Data on crystals of space group Cmc2_1: selection by band gap

Among 9 crystals of space group Cmc2_1, a crystal with a band gap of 4.0 eV, within 0.1 eV, is sought. Calculations with r2SCAN+D3(BJ) in the unnamed plane-wave code are carried out for one candidate after another. Values of the volume per atom from earlier calculations are given below for all candidates.

| candidate | volume per atom (Å³) |
|---|---|
| In2O3 | 12.33 |
| Ge2As2O | 20.86 |
| In2S3 | 23.80 |
| In2Te3 | 34.03 |
| In2Se3 | 27.26 |
| SiS | 22.08 |
| Ga2InN3 | 12.50 |
| GaInO3 | 12.32 |
| AlGaO3 | 9.80 |

Among crystals of space group Cmc2_1, a larger volume per atom has mostly been found together with a smaller band gap in earlier results, and the selection was guided accordingly.

The calculation for the first candidate, In2Te3, yields 0.5 eV. With the result too low, AlGaO3 is taken next, as its volume per atom of 9.80 Å³ is smaller. It gives 3.9 eV. The target 4.0 eV is thereby met, so this crystal was taken as the one looked for.